**Tuning the density of MnC2O6 (P2_1/c) by biaxial strain in the (001) plane**

This page records a search for the biaxial strain in the (001) plane that brings the density of MnC2O6 (P2_1/c) to 2.355 g/cm³ (tolerance 0.007 g/cm³), using r2SCAN+D3(BJ) as implemented in VASP 6.6.1. The available settings are limited to -2.4, -1.2, 0, +1.2 and +2.4 %.

The first run, at 0 %, gives 2.421 g/cm³.

The result up to this point is too high. Given that stretching a crystal usually lowers its density, the setting +1.2 % is taken next, and it gives 2.388 g/cm³.

A straight line through the last two runs reaches the target at about +2.4 %. The nearest available setting, +2.4 %, gives 2.358 g/cm³.

This agrees with the target of 2.355 g/cm³ within the tolerance, and the search ends after three runs.

The table below lists each run described above, in the sequence in which it was performed.

| strain (%) | density (g/cm³) |
|---|---|
| 0 | 2.421 |
| 1.2 | 2.388 |
| 2.4 | 2.358 |